**The entropy at 298 K of crystals that contain magnesium and the search for a specified value**

Which of 9 crystals that contain magnesium has an entropy at 298 K of 25.05 J/(K·mol of atoms), to within 0.40 J/(K·mol of atoms)? To answer this, candidates are calculated one after another with PET-OMAD-S in UPET. For all candidates, the mean atomic mass is available in advance, as shown below.

```
candidate     structure  mean atomic mass (u)
BaMg2Si2         I4/mmm                    48
MgSc3B8          P6/mmm                    20
LiMg            WC type                    16
Mg4SiGe          P4/mmm                    33
MgPt            WC type                   110
NaMg5             P-62m                    24
MgNiBi     half-Heusler                    97
MgS         zinc blende                    28
MgNi3C            Pm-3m                    42
```

For crystals that contain magnesium, earlier results indicate that the entropy at 298 K is mostly higher where the mean atomic mass is higher. This trend is used to choose the next candidate.

1. For MgPt, the first candidate, the entropy at 298 K comes out as 36.68 J/(K·mol of atoms).
2. This is too high, so a crystal with a lower mean atomic mass is taken next. The choice is BaMg2Si2, with a mean atomic mass of 48 u, and it gives 30.89 J/(K·mol of atoms).
3. Since the result is too high, the search moves to a lower mean atomic mass. The candidate MgSc3B8, whose mean atomic mass is 20 u, gives 11.45 J/(K·mol of atoms).
4. The last two results, joined by a straight line, point to a mean atomic mass of about 40 u. Calculation for the nearest remaining candidate, MgNi3C with 42 u, returns 25.08 J/(K·mol of atoms).

This crystal therefore meets the target of 25.05 J/(K·mol of atoms), and the search concludes after four runs.